Which biaxial strain in the (001) plane gives LiInO2 (I4_1/amd) a volume per atom of 11.381 Å³, within 0.003 Å³? Runs with PBE in VASP settle it. You can run the calculation at -1.2, 0, +1.2 and +2.4 %, but at no other setting.

The run at +2.4 % comes first and returns 11.496 Å³. The value so far is too high. Since stretching a crystal usually gives it more volume, the next setting is +1.2 %, which gives 11.430 Å³.

A straight line through the last two runs reaches the target near +0.3 %. The nearest available setting is 0 %, which gives 11.389 Å³. The step was in the right direction but fell short. Continuing to −1.2 % gives 11.381 Å³. That meets the target 11.381 Å³ within the tolerance. Search complete after four runs.